Exercise: at which biaxial strain in the (0001) plane does the c-axis lattice thermal conductivity at 300 K of AlInO3 (R3m) reach 24.6 W/(m K), within 0.1 W/(m K)? We answer this with PBEsol calculations in Quantum ESPRESSO. Consider only -1.5, -1, -0.5 and 0 %, since runs at any other setting are not possible here.

The run at 0 % returns 22.6 W/(m K). The first value is too low, and it was obtained at an end of the range. Only one direction is left. Setting -0.5 % gives 23.2 W/(m K). The line through the two most recent results meets the target at roughly -1.67 %. Rounded to an available setting, this is -1.5 %, giving 24.6 W/(m K). This lies within the tolerance, and the search ends.

All runs are tabulated below in the order performed.

| strain (%) | c-axis lattice thermal conductivity at 300 K (W/(m K)) |
|---|---|
| 0 | 22.6 |
| -0.5 | 23.2 |
| -1.5 | 24.6 |